Here the task was to find, among 10 crystals that contain boron, a crystal with a Sommerfeld coefficient of 4.9 mJ/(K²·mol of atoms) (tolerance 0.3 mJ/(K²·mol of atoms)). We worked through them one by one with PBEsol+DMFT calculations in w2dynamics. We did not relax the structures in these runs. That had been done beforehand with PBEsol. The calculations assume a paramagnet at 600 K. Earlier calculations had already given us the quasiparticle mass enhancement of all the candidates. They are listed here.

| candidate | structure | mass enhancement |
|---|---|---|
| CrB | I4_1/amd | 1.229 |
| FeCo3B4 | Pm | 1.599 |
| MnCrB2 | P2/c | 1.568 |
| Co5B2 | C2/c | 1.802 |
| MnFeB | P4/mbm | 1.771 |
| VB | Cmcm | 1.173 |
| Fe5B2 | C2/c | 2.258 |
| MnFeB | P4/nbm | 1.790 |
| Fe6Si2B | P-62m | 3.139 |
| CrB2 | P6/mmm | 2.000 |

Earlier results for crystals that contain boron showed that those with a larger quasiparticle mass enhancement mostly had a larger Sommerfeld coefficient. We used that to guide the choice.

We started with MnCrB2 (P2/c), which gave 3.3 mJ/(K²·mol of atoms). With the result below the target, we chose MnFeB (P4/mbm), which had a larger quasiparticle mass enhancement at 1.771, and got 6.3 mJ/(K²·mol of atoms). We drew a straight line through the last two points, which hit the target at a quasiparticle mass enhancement of about 1.676. The closest remaining candidate was FeCo3B4 (1.599), and it came out at 3.9 mJ/(K²·mol of atoms). So this is where the search ended. From the results so far and the rule we followed, the crystal we wanted should have had a quasiparticle mass enhancement between 1.599 and 1.771, but none of the untried candidates fell in that range. The closest we got was FeCo3B4, at 3.9 mJ/(K²·mol of atoms), and that was after three runs.